The aim here is to find the thickness of a film with (001) faces at which WGe2 (I4/mmm) has a surface energy of 0.676 J/m², give or take 0.030 J/m². Each run uses SevenNet-0 in SevenNet 0.13.0. Runs can be done only at 4.1, 8.2, 12.3 and 16.4 Å, and at no other settings.

At 16.4 Å, the first result is 0.096 J/m².

Run one used an extreme setting, and its value was too low. That leaves settings on one side only, and 8.2 Å comes next, giving 0.237 J/m².

The result moved toward the target without reaching it, so 4.1 Å comes next. It gives 0.687 J/m².

That falls within tolerance, which finishes the search in three runs.